The task is to pick, from 9 crystals of space group I-42m, a crystal with a lattice parameter a of 4.78 Å within 0.05 Å. We calculate the lattice parameter a with r2SCAN+D3(BJ) in GPAW, one candidate at a time.

The mean atomic mass of each candidate is already known and is listed below.

| candidate | mean atomic mass (u) |
|---|---|
| CdAu2SiTe4 | 130.6 |
| CdCu2SiTe4 | 97.2 |
| AlCd2AuSe4 | 95.6 |
| ZnBe3O4 | 19.6 |
| Al4As3P | 45.5 |
| Al4SbAs3 | 56.8 |
| ZnGa2S4 | 47.6 |
| AlCd2AgSe4 | 84.4 |
| LiAlCd2Se4 | 71.8 |

The choice is guided by a trend seen in earlier results for crystals of space group I-42m: a higher mean atomic mass mostly comes with a larger lattice parameter a.

A first calculation for CdCu2SiTe4 yields a lattice parameter a of 6.10 Å. The value lies above the target, so the next candidate should have a lower mean atomic mass. We choose Al4As3P (45.5 u) and obtain 5.61 Å. This is too high, so we turn to a crystal with a lower mean atomic mass: ZnBe3O4, with 19.6 u. It gives 4.02 Å. Here the search comes to an end without success. According to the guiding rule and the values computed so far, the wanted crystal should have a mean atomic mass from 19.6 u to 45.5 u, but no untried candidate lies in that range. The nearest result was that of ZnBe3O4, 4.02 Å.